For MgB2 (P6/mmm), we need the strain along [1-100] under uniaxial stress at which its density comes to 2.612 g/cm³ within 0.006 g/cm³. We find it with PBE+D4 runs in CP2K. Only the settings 0, +1.5, +3 and +4.5 % are available for runs.

Starting at 0 %, the calculation yields 2.695 g/cm³. It is known that stretching a crystal usually lowers its density. As the current value is too high, the search moves to +3 % and obtains 2.632 g/cm³. The linear estimate from the last two runs is about +4.0 %. At +4.5 %, the nearest setting available, the result is 2.601 g/cm³. Among the available settings, none meets 2.612 g/cm³ within the tolerance. The two neighbours +3 % and +4.5 % enclose it, with +4.5 % closest at 2.601 g/cm³. Linear interpolation between their results gives about +4.0 %.